Target density for TaVSe5 (I4mm): scan of pressure

Sought: the pressure at which TaVSe5 (I4mm) has a density of 4.4 g/cm³, within 0.1 g/cm³. Calculations with PET-OMat-S in UPET. Only the settings 0, 1, 2 and 4 GPa are available for runs.

At 2 GPa the value is 4.1 g/cm³. The value so far is too low. Since pressure raises the density, the next setting is 4 GPa, which gives 4.4 g/cm³. Done: 4 GPa, 4.4 g/cm³, after two runs.